At which biaxial strain in the (100) plane does Sb2Se3 (Pnma) reach a volume per atom of 27.6 Å³, within 0.1 Å³? MACE-MPA-0+D3(BJ) calculations in MACE 0.3.16 answer this. The search is restricted to the settings 0, +1, +2 and +3 %.

The first run, at 0 %, gives 27.4 Å³. Because stretching a crystal usually gives it more volume, a value that is too low calls for +1 %. Result: 27.7 Å³. This lies within the tolerance. Done after two runs.